# Screening crystals of space group Fm-3m that contain oxygen for a target isotopically pure lattice thermal conductivity at 300 K

This section searches 9 crystals of space group Fm-3m that contain oxygen for one with an isotopically pure lattice thermal conductivity at 300 K of 5.85 W/(m K), within 0.10 W/(m K), calculating one candidate at a time with PET-OMAD-S in UPET. Listed below is the transverse speed of sound for each candidate, as found in earlier calculations.

| candidate | transverse speed of sound (km/s) |
|---|---|
| Ba2ZnWO6 | 2.7 |
| Sr6ZrO8 | 3.4 |
| Sr6SnO8 | 3.2 |
| Sr6HfO8 | 3.3 |
| Ba2TiSnO6 | 3.8 |
| Ba2HfTiO6 | 3.7 |
| Sr6TiO8 | 3.7 |
| Ba2ZnTeO6 | 3.0 |
| Ba2ZrTiO6 | 4.0 |

Guiding the choice is a trend seen in earlier results for crystals of space group Fm-3m that contain oxygen: a higher transverse speed of sound mostly goes with a higher isotopically pure lattice thermal conductivity at 300 K.

First comes Sr6TiO8, whose isotopically pure lattice thermal conductivity at 300 K comes out as 3.87 W/(m K). Too low. Moving to a higher transverse speed of sound, the next choice is Ba2ZrTiO6 (4.0 km/s), which yields 5.91 W/(m K). Since the result falls within the tolerance of the target, this crystal is the answer and the search ends.